**Finding the pressure that gives Al6Sb2As3P (P3m1) a target band gap**

At which pressure does the band gap of Al6Sb2As3P (P3m1) come to 0.56 eV, within 0.01 eV? Calculations with optB88-vdW in CP2K answer the question. We take the crystal structures from relaxations carried out with PBE. Runs exist only at the following settings: 0, 2, 4 and 6 GPa.

A first run at 2 GPa returns 0.49 eV. Since the value is too low and one run gives no direction, the next run goes to 0 GPa. It returns 0.41 eV. From a linear estimate through the last two points, the target lies near 3.8 GPa. We take 4 GPa, the nearest setting, and get 0.56 eV. This lies within the tolerance, so the search stops.